## Share of In replaced by Al required for a given lattice parameter b of Ga2In3Sb5 (C2)

Target: a lattice parameter b of 6.357 Å for Ga2In3Sb5 (C2), within 0.010 Å. Variable: share of In replaced by Al. Method: PBEsol in VASP. Runs are possible only at the following settings: 0, 33.3, 66.7 and 100 %.

Starting point: 66.7 %, with a result of 6.216 Å. Below target. To find the direction, the next run is made at 0 %, which gives 6.361 Å. That lies within the tolerance, so no further run is needed. Total: two runs. Interpolated between the calculated points, exactly 6.357 Å lies at about 1.8 %.